At which pressure does the band gap of KH (rock salt) reach 3.53 eV, within 0.01 eV? Runs with revPBE in FLEUR answer this. The crystal structures were relaxed beforehand with PBEsol. Runs are restricted to 0, 1.5, 3 and 6 GPa, and the search is confined to these settings.

A first run at 0 GPa yields 3.65 eV. The first run used the setting at one end of the range, and its result was too high. Only settings on one side remain, so the next run used 1.5 GPa, which gave 3.64 eV. The result moved the right way, though not far enough. At 3 GPa, the next run gives 3.61 eV. By a straight line through the last two runs, the target lies at about 7.0 GPa. Taking the nearest setting, 6 GPa, the result is 3.53 eV. This is within the tolerance. The search is complete after four runs.